At which share of Si replaced by Ge does the transverse speed of sound of Si (diamond) reach 4.1 km/s, within 0.1 km/s? Calculations with Tersoff in LAMMPS are used to find it. The available settings are 0, 25, 50, 87.5 and 100 %, and runs at any other setting are not possible.

Starting at 87.5 % gives 3.4 km/s.

This is under the target. A second point is needed to see which way to move, so the next run is at 50 %: 3.8 km/s.

A straight line through the last two runs reaches the target at about 22 %. The nearest available setting is 25 %, which gives 4.1 km/s.

That meets the target of 4.1 km/s. Search complete.